Matching a given electron affinity among films with (110) faces

The electron affinity of 10 films with (110) faces is calculated one candidate at a time, with PBEsol in GPAW 26.7.0, until one comes within 0.10 eV of 1.15 eV.

The candidates and their band gaps, taken from earlier calculations, are as follows.

| candidate | crystal structure | film | band gap (eV) |
|---|---|---|---|
| Si(110) | diamond | 3.8 Å, H-capped | 2.0 |
| BaS(110) | rock salt | 6.7 Å | 1.1 |
| InAlSb2(110) | I-42d | 4.5 Å | 1.2 |
| NaCl(110) | rock salt | 21.8 Å | 4.4 |
| AlGa2Sb3(110) | C222_1 | 17.4 Å | 0.6 |
| HgSe(110) | – | 9 Å, Se at the surface | 0.6 |
| C(110) | diamond | 5.0 Å, H-capped | 2.3 |
| ScCuSe2(110) | I-42d | 8.0 Å | 0.9 |
| GaAs(110) | zinc blende | 14.1 Å | 0.7 |
| SnO2(110) | I4_1/amd | 5.7 Å | 2.0 |

In selecting candidates, use was made of the observation that films with (110) faces with a larger band gap mostly have a smaller electron affinity, according to earlier results.

Starting with AlGa2Sb3(110), the calculated value is 4.11 eV. Since the result is too high, C(110) is chosen next for its larger band gap of 2.3 eV. Its calculated value is 1.14 eV. Its value lies within the tolerance, and it is thus the crystal sought.